The aim of this part is to find the pressure at which the mean nearest-neighbour distance of AgBr (rock salt) reaches 2.731 Å, to within 0.005 Å, using PBEsol calculations in Quantum ESPRESSO. Only the settings 0, 2, 4, 6 and 8 GPa were available for the runs.

The search begins at 0 GPa, where the result is 2.837 Å. It is known that pressure usually brings the atoms closer together. As the current value was too high, this pointed towards 2 GPa, and that run returned 2.805 Å. According to a straight line through the last two points, the target lies at about 6.6 GPa. The nearest setting that can be used is 6 GPa, which gives 2.755 Å. A straight line through the last two runs reaches the target at about 7.9 GPa, so the next run was made at the nearest available setting, 8 GPa, which gives 2.734 Å. Since this result lies within the tolerance, the search was complete after four runs.

The following table brings together each of these runs, listed in the order they were done.

| pressure (GPa) | mean nearest-neighbour distance (Å) |
|---|---|
| 0 | 2.837 |
| 2 | 2.805 |
| 6 | 2.755 |
| 8 | 2.734 |